Here we search 12 crystals of space group I-4 for one with a band gap of 1.218 eV, with a tolerance of 0.100 eV. Each step is an HSE06@PBE calculation in GPAW for a single candidate. Before these calculations, the crystal structures had been relaxed with a different method, r2SCAN.

Each candidate's mean atomic mass is known in advance and appears in the table.

| candidate | mean atomic mass (u) |
|---|---|
| Al2CdTe4 | 97 |
| Al2CdS4 | 42 |
| ZnAlGaO4 | 32 |
| GaInHgTe4 | 128 |
| Ga2HgS4 | 67 |
| ZrSnSe4 | 88 |
| BeCdSn2P4 | 60 |
| SiGeSn2O8 | 39 |
| Al2CdSe4 | 69 |
| Hg2GeSe4 | 113 |
| YAlGa2N4 | 39 |
| Si9Sn | 37 |

Among crystals of space group I-4, earlier results show that the band gap is mostly smaller when the mean atomic mass is higher. This guides our choice of candidate.

First up is Ga2HgS4, for which we obtain 2.625 eV.

Too high. The next candidate should have a higher mean atomic mass, so we take Hg2GeSe4, at 113 u, and get 1.171 eV.

This crystal matches the target closely enough, and the search is complete.